The aim is the strain along [111] under uniaxial stress that brings the volume per atom of BP (zinc blende) to 11.510 Å³ within 0.010 Å³. The calculations use revPBE in ABINIT. Calculations are available only at -3, -2, -1 and 0 %.

At 0 %, the first calculation yields 11.798 Å³. It is known that stretching a crystal usually gives it more volume. As the result was too high, the search moved to -1 % and obtained 11.699 Å³.

A straight line through the last two runs reaches the target at about -2.9 %. The nearest available setting, -3 %, gives 11.506 Å³. This result lies within the tolerance, which ends the search after three runs.